### Finding a crystal with a wanted mean nearest-neighbour distance among crystals that contain sulfur

Goal of this workflow: among 15 crystals that contain sulfur, find one whose mean nearest-neighbour distance is within 0.020 Å of 2.275 Å. The candidates are calculated one at a time in the unnamed plane-wave code at the HSE12s level. For every candidate the mean atomic mass is known in advance, as shown here.

| candidate | mean atomic mass (u) |
|---|---|
| YAgS2 (P-42_1m) | 65 |
| GaCuTeS (Cc) | 73 |
| NbS (NiAs type) | 62 |
| RuS2 (rutile) | 55 |
| GaCuS2 (I-42d) | 49 |
| GaWS4 (C2/m) | 64 |
| ScAgS2 (P-42_1m) | 54 |
| In2SeS (P4/mmm) | 85 |
| InS (rock salt) | 73 |
| In2SeS (P4/nmm) | 85 |
| YScAg2S4 (Cmm2) | 60 |
| AlWS4 (C2/m) | 57 |
| Cu3AsSe3S (R3m) | 67 |
| AlGaW2S8 (Cm) | 60 |
| VS2 (rutile) | 38 |

The search draws on a trend seen in earlier results for crystals that contain sulfur: a higher mean atomic mass mostly comes with a larger mean nearest-neighbour distance.

We start with GaCuTeS, which gives 2.394 Å.

The result is above the target. Next is YAgS2, whose mean atomic mass is lower at 65 u, and it comes out at 2.637 Å.

This did not go as the rule of thumb suggested: YAgS2 took us further from the target, so there is more to it than the mean atomic mass. We need to come down, so we try GaCuS2, whose mean atomic mass of 49 u is lower. The calculation gives 2.299 Å.

That is too high, so we move to a crystal with a lower mean atomic mass: VS2, at 38 u. It gives 2.256 Å.

That matches 2.275 Å within the tolerance, so this crystal is the one, found after four runs.